Searching crystals of space group P4/mmm that contain platinum for a wanted maximum atomic spin moment

Among 9 crystals of space group P4/mmm that contain platinum, we look for one whose maximum atomic spin moment comes to 3.573 μB, with a tolerance of 0.050 μB. We compute the maximum atomic spin moment candidate by candidate, using PBEsol in GPAW. Each candidate's mean nearest-neighbour distance is known from earlier calculations. The values are as follows.

| candidate | mean nearest-neighbour distance (Å) |
|---|---|
| MnFePt6 | 2.7265 |
| Fe5CoNiPt | 2.4860 |
| CoPt | 2.6283 |
| Fe2PtOs | 2.5974 |
| MnCoPt6 | 2.7163 |
| FePdPt2 | 2.7220 |
| Fe6NiPt | 2.4765 |
| Fe2PtIr | 2.6184 |
| FeCo6Pt | 2.4859 |

Earlier results show a trend for crystals of space group P4/mmm that contain platinum. When their mean nearest-neighbour distance is larger, their maximum atomic spin moment is mostly larger as well, so I let this guide the choice. We begin the search with Fe2PtOs. Its maximum atomic spin moment comes out as 2.329 μB. With the result below the target, we turn to a larger mean nearest-neighbour distance. The candidate MnFePt6 has a mean nearest-neighbour distance of 2.7265 Å and gives 3.599 μB. The search stops here, after two runs, because this crystal meets the target closely enough.